Search for a target maximum zone-centre phonon frequency without LO shift among crystals that contain copper

Using PBEsol in VASP 6.6.1, the maximum zone-centre phonon frequency without LO shift is calculated for candidates from a set of 14 crystals that contain copper, one after another, until one reaches 84 cm⁻¹ within 10 cm⁻¹.

The following table gives the known mean atomic mass of every candidate.

| candidate | structure | mean atomic mass (u) |
|---|---|---|
| Cu2AsF | P-4m2 | 55.25 |
| Ni2CuSi | Heusler | 52.25 |
| CuPdSnSb | P3m1 | 102.61 |
| CdCuSb | half-Heusler | 99.24 |
| GaCuO2 | P6_3/mmc | 41.32 |
| Al3Cu2Ag | P2/m | 52.65 |
| Cu3PSe2S2 | C2 | 55.46 |
| InCuPb2 | P4/mmm | 148.19 |
| Cu2BrCl | Pmc2_1 | 60.61 |
| InCuAu2 | P3m1 | 143.08 |
| CuHg2Bi | Heusler | 168.43 |
| Cu3P | P6_3/mmc | 55.40 |
| Ti2CuW | P4/mmm | 85.78 |
| InCu | CsCl type | 89.18 |

Among crystals that contain copper, a higher mean atomic mass has mostly gone with a lower maximum zone-centre phonon frequency without LO shift in earlier results, and the search makes use of this. The first calculation is made for CdCuSb and yields 154 cm⁻¹. The result lies above the target, so the search turns to CuPdSnSb, whose mean atomic mass of 102.61 u is higher. Its calculated value is 224 cm⁻¹. The value for CuPdSnSb runs against the expected trend and lies further from the target. Other factors besides the mean atomic mass play a part, and the search continues. Since the result is above the target, a crystal with a higher mean atomic mass is chosen next. This is InCuAu2, whose mean atomic mass is 143.08 u, and its result is 208 cm⁻¹. Because the last result is too high, the search moves to a crystal with a higher mean atomic mass, namely CuHg2Bi (168.43 u). The result is 81 cm⁻¹. This is close enough to the target of 84 cm⁻¹, and the search among the crystals ends here.